For KCl (CsCl type), which thickness of a film with (110) faces gives a band gap of 6.160 eV, to within 0.006 eV? Calculations with PBE0@PBE, run in GPAW, will tell us. Structural relaxation was done beforehand, with r2SCAN. Calculations are possible at 7.9, 10.6, 13.2 and 15.9 Å, but not at any setting in between.

A first run at 13.2 Å yields 6.270 eV. This is too high. With only one run it is not clear which way to go, so a second run is made at 7.9 Å. It gives 6.161 eV. This result is close enough to the target, so no further runs are needed.